For CaLiAlAg (F-43m), we search for the pressure that brings the change in volume per atom to −6.4 % within 0.8 %. Each run is a PET-OMAD-S calculation in UPET. Only the settings 2.5, 5, 7.5 and 10 GPa can be computed, and the search is restricted to these values.

The search begins at 10 GPa, with a result of −14.8 %.

Since the first run, at the very edge of the range, fell short of the target, the search could only move one way. The run at 5 GPa followed and returned −8.8 %.

A straight line through the last two runs reaches the target at about 3.0 GPa. The nearest available setting is 2.5 GPa, which gives −4.9 %.

This search finds no suitable setting. The results for 2.5 GPa and 5 GPa lie on opposite sides of −6.4 %, and neither is within the tolerance. The nearer is 2.5 GPa, at −4.9 %. If the result changes linearly between them, the target corresponds to about 3.5 GPa.